# The biaxial strain in the (110) plane at which AlP (zinc blende) reaches a desired minimum direct gap

We look for the biaxial strain in the (110) plane that brings the minimum direct gap of AlP (zinc blende) to 4.338 eV, within 0.020 eV, using r2SCANh calculations in VASP. Only the settings -1, -0.5, 0, +0.5 and +1 % are available for calculation.

We start at 0 % and obtain 4.505 eV. That is too high, and one run does not show which way to go, so we try +0.5 %. It gives 4.393 eV. We continue in the same direction to +1 % and obtain 4.271 eV. The target of 4.338 eV falls in the gap between neighbouring settings +0.5 % and +1 %, and both results miss it by more than the tolerance. The search therefore settles on the nearer one, +0.5 %, with 4.393 eV, and notes that a straight line between the two results meets the target at about +0.73 %.